For PbTiO3 (P4mm) we ask which pressure gives a volume per atom of 11.460 Å³ within 0.060 Å³. The answer comes from a series of PBEsol calculations carried out in Quantum ESPRESSO 7.5. The available settings are 0, 4, 8 and 12 GPa, and no others can be used for a run.

The first run, at 0 GPa, gives 12.700 Å³. So far the result is too high. We know that pressure lowers the volume per atom, and this tells us which side to move to. The next setting is 8 GPa, and it gives 11.707 Å³. We keep going the same way, to 12 GPa, and obtain 11.457 Å³. With this, we are within the tolerance of the target, and no further runs are needed.